### Screening of crystals of three elements for a target effective electron mass

Calculations with PBE+U in GPAW 26.7.0 are performed on one candidate at a time to find which of 11 crystals of three elements has an effective electron mass of 0.77 mₑ, within 0.05 mₑ. Prior to these calculations, the structures were relaxed with PBEsol. The following table lists the candidates together with their band gap, taken from earlier calculations.

```
candidate           band gap (eV)
Nb2CoO6 (P4_2/mnm)           1.90
Cu4SO (P-43m)                1.60
VGaO4 (Cmmm)                 0.77
Ta2ZnO6 (P4_2/mnm)           2.92
TiWO5 (Pmc2_1)               2.17
WSnO5 (Pmc2_1)               1.83
CuAuO (Cmme)                 0.41
Cu2SiO3 (Cmc2_1)             1.75
CaTa2O6 (P4_2/mnm)           2.72
CoP2O6 (P4_2/mnm)            1.69
K2AgF3 (P-3m1)               2.12
```

The choice of candidates was guided by earlier results for crystals of three elements, according to which those with a larger band gap mostly show a larger effective electron mass.

The first crystal examined is CuAuO, and its effective electron mass is 0.55 mₑ. The value is too low, and VGaO4, having a larger band gap of 0.77 eV, is therefore examined. It gives 0.76 mₑ. This crystal is therefore the one that was sought, and the search was concluded after two runs.